Locating the biaxial strain in the (001) plane at which MgZnO2 (Cmmm) attains a given in-plane stress

The task is to find the biaxial strain in the (001) plane that brings the in-plane stress of MgZnO2 (Cmmm) to 1.2 GPa within 0.2 GPa. To this end, calculations were performed with PBE in the unnamed plane-wave code. Calculations can be carried out only at the following settings: -1.6, -0.8, +0.8 and +1.6 %.

The initial run was made at -1.6 % and produced -2.0 GPa. Because more stretching needs more tensile stress, a value that is too low indicates which side of the range to pursue. The run at +0.8 % was chosen on that basis and yields 1.1 GPa. The tolerance is met, and the search is accordingly closed.